**Setting the volume per atom of Mo4Te3Se4S (P3m1) through the biaxial strain in the (0001) plane**

The goal is a volume per atom of 21.9 Å³ for Mo4Te3Se4S (P3m1), within 0.1 Å³. We look for the biaxial strain in the (0001) plane that gives it. The runs use PBE+D3(BJ) in GPAW 26.7.0. The catch is that runs exist for 0, +1, +2 and +3 % and for nothing in between.

We start at +2 %. The result is 21.5 Å³. Right now we are too low. From physics, stretching a crystal usually gives it more volume. So the next run should use +3 %. That run gives 21.8 Å³. This is close enough to 21.9 Å³. We are done, after two runs.